Of 14 crystals that contain sulfur, I want the one whose band gap is 2.549 eV, within 0.100 eV. Calculations with B3PW91 in PySCF are done for one candidate at a time. Before these calculations, all structures were relaxed with PBE.

The following table gives the known mean atomic mass for every candidate.

```
candidate     structure  mean atomic mass (u)
Pb2SeS           P4/mmm                   131
ZnS              P6_3mc                    49
ZnS            wurtzite                    49
PbSnS2             R-3m                    98
SnPbSeS             R3m                   109
ZnS         zinc blende                    49
Pb4Te3S           Pm-3m                   155
Pb4Se3S           Pm-3m                   137
CaS           rock salt                    36
Tl3SbS3             R3m                   119
Hg2Pb2Se3S           Pm                   136
AlCuSeS              Cc                    50
Pb2SeS             Pmmn                   131
Cd4Te2SeS            Pm                   102
```

Earlier results for crystals that contain sulfur show that those with a higher mean atomic mass mostly have a smaller band gap. This guides the choice of the next candidate. The calculation for ZnS (wurtzite), the first candidate, gives 3.389 eV. Since the value is too high, a higher mean atomic mass is needed. PbSnS2 has 98 u and gives 0.732 eV. The last two results, on a straight line, call for a mean atomic mass near 64 u. AlCuSeS comes closest with 50 u and gives 2.597 eV. So this is the crystal that fits the target of 2.549 eV. The search ends after three runs.